Aim: find the biaxial strain in the (001) plane at which Ba2HfTiO6 (Fm-3m) has a band gap of 2.395 eV, within 0.009 eV. Calculations with PBEsol in Quantum ESPRESSO 7.5. Available settings for the runs: 0, +0.75, +1.5 and +2.25 %. No other values can be run.

Initial setting 0 %. Result: 2.458 eV.

The starting setting was the end of the available range, and its value was too high. The search can move in one direction only. Next: +0.75 %, giving 2.395 eV. The target was 2.395 eV, and this result is within tolerance. Done.